Calculations with PET-OMAD-S+D3(BJ) in UPET were used to determine the biaxial strain in the (11-20) plane for which SiGe4Sn3 (P3m1) reaches a density of 5.64 g/cm³, within 0.01 g/cm³. Calculations are available only at -3.6, -2.4, -1.2 and 0 %, so the answer is limited to these settings.

At 0 %, the starting point, the result is 5.42 g/cm³. So far the result is too low. Because stretching a crystal usually lowers its density, the search continued with -2.4 % and obtained 5.57 g/cm³. A straight line through the last two runs reaches the target at about -3.5 %. The nearest available setting is -3.6 %, which gives 5.64 g/cm³. The target, 5.64 g/cm³, is thus reached within the tolerance after three runs, and the search ends.